To pin down the biaxial strain in the (100) plane at which Co2PtIr (I-4m2) had a volume per atom of 13.061 Å³, within 0.004 Å³, a series of SevenNet-0 runs was made in SevenNet. Only a fixed set of settings was available for the simulations: -1, -0.5, 0, +0.5 and +1 %.

Starting at 0 %, the calculation returned 13.069 Å³. With the current value too high, the search drew on a basic fact: stretching a crystal usually gives it more volume. Following it, the next run was made at -1 % and gave 13.027 Å³. With the target somewhere between -1 % and 0 %, a run at -0.5 % followed. The result was 13.047 Å³. The target of 13.061 Å³ lay between the results for -0.5 % and 0 %, two neighbouring settings, but neither came within the tolerance. The closer of the two was 0 %, at 13.069 Å³. A straight line between the two results reached the target at about -0.18 %.